**Searching crystals of space group P31m that contain nitrogen for a target band gap**

This search asks which of 9 crystals of space group P31m that contain nitrogen has a band gap of 1.456 eV, within 0.050 eV. We calculate the band gap with HSE06@PBE in GPAW 26.7.0, one candidate at a time. We take the crystal structures from relaxations carried out with PBE.

Below, we list the mean atomic mass that is already known for each candidate.

<table>
<tr><th>candidate</th><th>mean atomic mass (u)</th></tr>
<tr><td>Al3GaIn2N6</td><td>38.70</td></tr>
<tr><td>B6Sb5N</td><td>57.31</td></tr>
<tr><td>AlIn3B2N6</td><td>39.76</td></tr>
<tr><td>AlGa2In3N6</td><td>49.58</td></tr>
<tr><td>AlGa2B3P3N3</td><td>27.82</td></tr>
<tr><td>Al2In3BN6</td><td>41.11</td></tr>
<tr><td>Al5GaN6</td><td>24.06</td></tr>
<tr><td>Al3GaIn2P5N</td><td>45.77</td></tr>
<tr><td>B6As5N</td><td>37.79</td></tr>
</table>

This trend holds for crystals of space group P31m that contain nitrogen in earlier results: as the mean atomic mass gets higher, the band gap mostly gets smaller. It guides which candidate comes next. We start with AlGa2B3P3N3, whose band gap comes out as 1.543 eV. That is too high, so the next candidate has a higher mean atomic mass: Al3GaIn2N6, at 38.70 u. It gives 2.535 eV. With Al3GaIn2N6, the value moves away from the target, which shows that the mean atomic mass is not the only factor at work. To bring the value down, the next candidate is AlGa2In3N6, with a higher mean atomic mass of 49.58 u. It gives 1.468 eV. This crystal meets the target, and the search ends.